This experiment determines, with PBEsol in VASP, the biaxial strain in the (110) plane at which BaTiO3 (P4mm) has a density within 0.020 g/cm³ of 5.868 g/cm³. Calculations can be carried out at the following settings only: -2, -1, 0, +1 and +2 %.

An initial run at 0 % returns 6.045 g/cm³. At this stage the result is too high, and stretching a crystal usually lowers its density. Setting +2 % is therefore run next. It gives 5.866 g/cm³. With this result inside the tolerance, the search is concluded.